A maximum zone-centre phonon frequency without LO shift of 530 cm⁻¹, within 2 cm⁻¹, was sought for GaN (zinc blende) by varying the biaxial strain in the (001) plane. All runs were performed with PBE+D3(BJ)-ATM in the unnamed plane-wave code. Only the values -2.4, -1.2, 0, +1.2 and +2.4 % can be sampled in the calculations.

The first run, at +1.2 %, gave 524 cm⁻¹.

As the value was too low and the direction of change was not yet known, a second run was made at +2.4 %. It gave 516 cm⁻¹.

According to a straight line through the two latest results, the target lies at about +0.3 %. At 0 %, the nearest possible setting, 530 cm⁻¹ was obtained.

This meets the target of 530 cm⁻¹: at 0 %, 530 cm⁻¹ is obtained. The search required three runs.